The question here is at which share of Ge replaced by C the density of SiGe4Sn3 (P3m1) reaches 6.255 g/cm³, within 0.040 g/cm³. We answer it with PBEsol calculations in VASP 6.6.1. The available settings are limited to 0, 25, 50, 75 and 100 %.

The first run, at 75 %, gives 6.124 g/cm³.

That is too low, and a single run doesn't tell us which way to go, so a second run is made at 25 %. It gives 5.414 g/cm³.

Wrong direction. Switching to the other side, at 100 %, we get 6.235 g/cm³.

The result is close enough to the target, so we are done after three runs.